Using VASP 6.6.1 and RPBE+D3, a series of runs was performed on GeSnC14 (P-4m2) to locate the biaxial strain in the (001) plane at which its mean nearest-neighbour distance equals 1.675 Å within 0.001 Å. The available settings are limited to -1, -0.5, 0, +0.5 and +1 %.

The value obtained at +1 %, the starting point, is 1.682 Å. So far the value is too high. It is known that stretching a crystal usually moves its atoms apart. The search therefore continues with +0.5 %, and the result is 1.678 Å. Fitting a straight line to the two most recent points suggests about +0.13 %. The closest setting that can be used is 0 %, where the result is 1.675 Å. The value 1.675 Å obtained at 0 % satisfies the target, so no further runs are required.